For Mg2Zn3O5 (Imm2), the strain along [100] under uniaxial stress giving a minimum direct gap of 1.65 eV within 0.01 eV is searched for, using PBE+D3(BJ) as implemented in SIESTA. The geometries used here had been obtained beforehand by relaxation with PBEsol. The settings considered here are restricted to -2, -1, 0, +1 and +2 %.

The first run, at 0 %, yields 1.63 eV.

Since the value is too low and the direction of change is not yet known, a second calculation is carried out at +1 %, yielding 1.65 eV.

The result is therefore sufficiently close to the target of 1.65 eV, and no further runs were needed.